At which biaxial strain in the (100) plane does the volume per atom of ZrTiSi2 (P2_1/m) reach 16.376 Å³, within 0.020 Å³? Calculations with PET-OMat-S in UPET 0.3.1 are used to find out. Runs can be done only at -1, -0.5, 0, +0.5 and +1 %, and at no other settings.

First up is +0.5 %, giving 16.553 Å³. The value so far is too high. Since stretching a crystal usually gives it more volume, the next run uses -0.5 %, which gives 16.310 Å³. A linear estimate from the last two runs points to about -0.23 %. The closest setting we can use is 0 %, and it gives 16.431 Å³. The target of 16.376 Å³ lies between what -0.5 % and 0 % give, and those two are neighbours, so no setting remains to try. Neither result is within tolerance. The best available is 0 % with 16.431 Å³, and linear interpolation suggests about -0.23 %.